**Finding the strain along [0001] under uniaxial stress that gives Fe2Co3Pt (P-3m1) a chosen volume per atom**

Using PET-OMat-S in UPET 0.3.1, we look for the strain along [0001] under uniaxial stress at which Fe2Co3Pt (P-3m1) has a volume per atom of 12.057 Å³, give or take 0.020 Å³. The workflow can run calculations only at -2.4, -1.2, 0, +1.2 and +2.4 %.

At 0 %, the first calculation gives 12.145 Å³. The next run uses −2.4 %. It was chosen because the value so far is too high and because stretching a crystal usually gives it more volume. The result is 11.966 Å³.

A linear estimate based on the last two runs points to about −1.2 %. At −1.2 %, the closest setting available, we obtain 12.057 Å³. The result is within the tolerance, which ends the search.